The task was to find which of 8 crystals that contain magnesium had a band gap of 1.51 eV, within 0.08 eV. The band gap was calculated with LDA in FLEUR MaX-R8.1 for one candidate at a time. The calculations started from crystal structures that had been relaxed with PBEsol. The following table lists the mean atomic mass, already known for each candidate.

```
candidate   structure  mean atomic mass (u)
Mg2CdO3        P2_1/m                  34.8
MgO          wurtzite                  20.2
MgH2           rutile                   8.8
Mg4ZnO5          I4/m                  24.3
MgZn2S3          P3m1                  41.9
CaMgO2           R-3m                  24.1
Li2Mg2BiAs      P-4m2                  57.7
MgZn2CdS4        P3m1                  49.5
```

For crystals that contain magnesium, earlier results had shown that the mean atomic mass and the band gap mostly moved in opposite directions, with a higher mean atomic mass giving a smaller band gap. We relied on this when choosing.

We started with Mg2CdO3, which gave 1.91 eV. Since the value was too high, the next candidate had a higher mean atomic mass. This was MgZn2S3, with a mean atomic mass of 41.9 u, and it gave 2.15 eV. MgZn2S3 did not follow the rule of thumb, and its result ended further from the target. The mean atomic mass therefore did not fully decide the outcome, and we carried on. Because the last result was too high, MgZn2CdS4, with a higher mean atomic mass of 49.5 u, was calculated next and gave 1.48 eV. This was the crystal in question, found after three runs.